Runs with PBE in CP2K 2026.2 determine at which strain along [0001] under uniaxial stress the mean nearest-neighbour distance of Pt2Si (P-62m) comes to 2.418 Å, within 0.001 Å. The available settings are limited to 0, +1.2, +2.4 and +3.6 %.

Starting at 0 % gives 2.436 Å. The result of the first run, made at an end of the range, is too high. Only settings on one side are left, and +2.4 % comes next, giving 2.424 Å. A linear estimate through the last two results gives about +3.6 %. Nearest available is +3.6 %: 2.418 Å. This meets the target within the tolerance. The search ends after three runs.

Each run described above appears in the following table, in chronological order.

| strain (%) | mean nearest-neighbour distance (Å) |
|---|---|
| 0 | 2.436 |
| 2.4 | 2.424 |
| 3.6 | 2.418 |